For ZrTiN2 (P4/mmm), the pressure that gives a Fermi velocity of 7.545 ×10⁵ m/s within 0.010 ×10⁵ m/s is determined with PBEsol+SOC, using FLEUR MaX-R8.1. The crystal structures had been relaxed beforehand with PBE. Runs are possible only at the following settings: 0, 2, 4 and 8 GPa.

The initial calculation is performed at 0 GPa and yields 7.296 ×10⁵ m/s.

The first run was made at one end of the available settings, and its value was too low. Only settings on one side remain, so 4 GPa was run next. It gave 7.422 ×10⁵ m/s.

A straight line through the last two runs reaches the target at about 7.9 GPa. The nearest available setting, 8 GPa, gives 7.541 ×10⁵ m/s.

The tolerance is met, and the search is concluded after three runs.